**Identification of a crystal with a specified formation energy among crystals of space group R3c**

Among 10 crystals of space group R3c, a crystal with a formation energy of −2.3483 eV/atom (tolerance 0.0800 eV/atom) was sought. Each candidate was calculated in turn with r2SCAN in VASP.

Values of mean nearest-neighbour distance for all candidates, taken from previous calculations, were as follows.

```
candidate  mean nearest-neighbour distance (Å)
TiRuO3                                   1.962
ZnSnO3                                   2.007
ZnGeO3                                   1.897
Ag3BiS3                                  2.469
Ag3AsS3                                  2.349
ZnSiO3                                   1.819
Ag3AsSe3                                 2.486
GaInS3                                   2.414
MgZrO3                                   2.041
Ag3PO3                                   1.930
```

For crystals of space group R3c, earlier results indicated that the formation energy was mostly higher where the mean nearest-neighbour distance was larger. The search made use of this.

Run one was done for Ag3BiS3 and gave −0.2250 eV/atom. The value was above the target. TiRuO3 followed, with a smaller mean nearest-neighbour distance of 1.962 Å, and yielded −2.2668 eV/atom. Drawing a straight line through the last two points gave a mean nearest-neighbour distance of about 1.942 Å. Ag3PO3, with 1.930 Å, was nearest among those left and yielded −0.9833 eV/atom. Against expectation from the mean nearest-neighbour distance, the result for Ag3PO3 moved away from the target. The search was continued. To bring the value down, a smaller mean nearest-neighbour distance was needed. ZnSiO3, at 1.819 Å, was calculated and returned −2.2981 eV/atom. This crystal fulfilled the target, −2.3483 eV/atom, and the search ended after four runs.